### Setting strain along [010] under uniaxial stress so that MnFePt2 (Pmmm) has the wanted uniaxial stress

Search over strain along [010] under uniaxial stress for MnFePt2 (Pmmm): the uniaxial stress should come to 1.2 GPa within 0.3 GPa. Calculations: PBE, Quantum ESPRESSO 7.5. The available settings are -1.6, -0.8, +0.8 and +1.6 %, and no runs can be made at other values.

Run 1 at -0.8 % yields -1.4 GPa.

The value so far is too low. Since more stretching needs more tensile stress, the next setting is +0.8 %, which gives 1.3 GPa.

This is within the tolerance, so the search ends.

By interpolation, 1.2 GPa exactly would fall at about +0.741 %.